## Biaxial strain in the (110) plane as a means of setting the mean nearest-neighbour distance of La2CoO4 (I4/mmm)

This page records a search for the biaxial strain in the (110) plane that brings the mean nearest-neighbour distance of La2CoO4 (I4/mmm) to 2.132 Å (tolerance 0.002 Å), using MACE-MPA-0 as implemented in MACE 0.3.16. Results can be obtained at -2, -1, 0, +1 and +2 %, but not at intermediate or further settings.

Starting at −2 %, the calculation returns 2.125 Å. So far the value is too low. It is known that stretching a crystal usually moves its atoms apart. The search therefore continues with 0 %, and the result is 2.144 Å. According to a straight line through the last two values, the target should be met at roughly −1.3 %. The run at −1 %, the nearest setting available, gives 2.136 Å. The search ends without a setting that satisfies the tolerance. The target, 2.132 Å, falls between the results for the adjacent settings −2 % and −1 %. Of these, −1 % comes closest, giving 2.136 Å. Interpolating linearly, the target would be reached at approximately −1.4 %.

The complete set of runs, in the order in which they were made, is given in the following table.

| strain (%) | mean nearest-neighbour distance (Å) |
|---|---|
| −2 | 2.125 |
| 0 | 2.144 |
| −1 | 2.136 |